**Search of crystals of space group R3 for a crystal of given minimum direct gap**

Using PBEsol0 in VASP 6.6.1, I calculate the minimum direct gap of one candidate at a time, looking among 11 crystals of space group R3 for a value of 4.023 eV within 0.090 eV. Structures had been relaxed with PBEsol prior to these runs. Known values of the mean atomic mass for the candidates:

| candidate | mean atomic mass (u) |
|---|---|
| LiNb2AgO6 | 39.7 |
| YGa2InO6 | 43.9 |
| AlGa2InO6 | 37.7 |
| NaLiNb2O6 | 31.2 |
| Mg2ZrTiO6 | 28.4 |
| ScAlIn2O6 | 39.8 |
| AlIn3O6 | 46.7 |
| Y3ScO6 | 40.8 |
| Zn2GeSnO6 | 41.8 |
| AlBi3O6 | 75.0 |
| Y2ScBiO6 | 52.8 |

For crystals of space group R3, earlier results show mean atomic mass and minimum direct gap mostly moving in opposite directions: a higher mean atomic mass usually means a smaller minimum direct gap. I pick candidates accordingly.

The first candidate is AlGa2InO6, and its minimum direct gap comes out as 5.295 eV.

That is too high, so I turn to a crystal with a higher mean atomic mass: Y2ScBiO6, at 52.8 u. It gives 4.873 eV.

The result is above the target. Next is AlBi3O6, whose mean atomic mass is higher at 75.0 u. It gives 4.058 eV.

This crystal meets the target, which ends the search after three runs.